The goal is to find, among 16 crystals that contain lead, one with a band gap of 0.5 eV ± 0.1 eV. Each candidate is calculated with HSE06 in VASP. Structure relaxation was done earlier, with rev-vdW-DF2. The mean atomic mass of each candidate is already known:

```
candidate      structure  mean atomic mass (u)
Pb4TeSe3            P4mm                   149
PbTe           rock salt                   167
V2PbO6              C2/m                    45
SnPbI4              R-3m                   139
PbBi2Se4            R-3m                   134
SiPbP2               R3m                    74
ZnPbSeS            P-6m2                    96
MgPbSeS            P-6m2                    86
SnPbTeS              R3m                   121
Pb2TeO             P-4m2                   139
SnPbCl4             C2/m                    78
Pb2Bi2Te5          P-3m1                   163
Pb2TeSe           P4/mmm                   155
PbSe           rock salt                   143
Pb4Se3S             Pmm2                   137
BaPbC2S2N2Cl2         Pm                    53
```

For crystals that contain lead, earlier results link a higher mean atomic mass to a smaller band gap in most cases. This trend guides which candidate is tried next.

First, Pb2Bi2Te5 is calculated, giving a band gap of 0.0 eV. Below the target, so the search turns to a lower mean atomic mass. Pb4TeSe3, at 149 u, yields 0.7 eV. A straight line through the last two results puts the target at a mean atomic mass of about 153 u. Of the remaining candidates, Pb2TeSe comes nearest (155 u) and gives 0.6 eV. The search therefore ends here, with this crystal as the one sought.